### A search of crystals that contain oxygen for a given elastic constant C13

We look for an elastic constant C13 of 74 GPa, within 5 GPa, among 10 crystals that contain oxygen. Each candidate gets its own PET-MAD-S 1.6 calculation in UPET.

We start from earlier calculations of the volume per atom. The table gives it for every candidate.

| candidate | volume per atom (Å³) |
|---|---|
| GaAgO2 (R-3m) | 11.98 |
| Ca2WMoO8 (I-4) | 13.01 |
| RuWO4 (P-42_1m) | 10.89 |
| Mg4Bi2O9 (P-3c1) | 11.48 |
| LuGaO3 (R3) | 11.88 |
| GaHgO2 (P6_3/mmc) | 12.97 |
| Sr2LuVO6 (P4/mmm) | 13.12 |
| Li2WPbO6 (P4/m) | 12.00 |
| Na2VNO6 (R32) | 13.43 |
| GeO2 (P4_2/mnm) | 9.32 |

The choice is guided by earlier results. For crystals that contain oxygen, a larger volume per atom mostly means a lower elastic constant C13.

GeO2 is calculated first and gives 169 GPa. Above target. We move to a larger volume per atom and calculate Mg4Bi2O9, at 11.48 Å³. This gives 80 GPa. By a linear estimate, the target corresponds to a volume per atom of about 11.63 Å³. Among those left, LuGaO3 (11.88 Å³) is closest. The calculation gives 79 GPa. Its result lies within the tolerance of the target value, 74 GPa. This crystal is the one sought.